# Which of the crystals that contain sulfur came closest to the wanted band gap

In this example we had 11 crystals that contain sulfur and wanted to find one with a band gap of 1.7 eV, within 0.1 eV. We calculated the band gap with GLLB-SC in GPAW 26.7.0, one candidate at a time. The structures used here came from an earlier relaxation with PBEsol.

To guide the search, we used the mean atomic mass, which was already known for all candidates. The table below gives it.

| candidate | structure | mean atomic mass (u) |
|---|---|---|
| Cd2HgSeS2 | I-4m2 | 95 |
| ZrHf3S8 | I-42m | 74 |
| CdPbSeS | R3m | 108 |
| Cd2HgS3 | P3m1 | 87 |
| Zn6Cd2TeSeS6 | Pm | 64 |
| Cd2SeS | R3m | 84 |
| Mg4Te2SeS | Pm | 58 |
| ZnGa2S4 | P-42m | 48 |
| K2S | P6_3/mmc | 37 |
| Si2CSO | Cc | 23 |
| Ba3SeS2 | P-6m2 | 93 |

We used a trend seen in earlier results for crystals that contain sulfur: those with a higher mean atomic mass mostly had a smaller band gap. This guided which candidate we picked.

We started with Cd2HgS3. Its band gap was 1.3 eV.

The last value was too low, so we looked for a lower mean atomic mass. With 84 u, Cd2SeS fit, and it gave 1.7 eV.

Since this matched the target of 1.7 eV closely enough, we had found the crystal we wanted.